The volume per atom of SiSn3 (P-4m2) is to be brought to 30.950 Å³, with a tolerance of 0.010 Å³, by varying the strain along [110] under uniaxial stress. All values are obtained from MS2 calculations in VASP. Calculations can be carried out at the following settings only: -0.8, 0, +0.8 and +1.6 %.

A starting value of 30.759 Å³ is obtained at 0 %. It is known that stretching a crystal usually gives it more volume. With the current value too low, the setting is therefore moved to +0.8 %, and 30.852 Å³ is obtained.

If the last two points are joined by a straight line, the target is met at roughly +1.64 %. At +1.6 %, the nearest setting that can be used, the result is 30.953 Å³. The target of 30.950 Å³ is thus met within the tolerance, and the search is complete after three runs.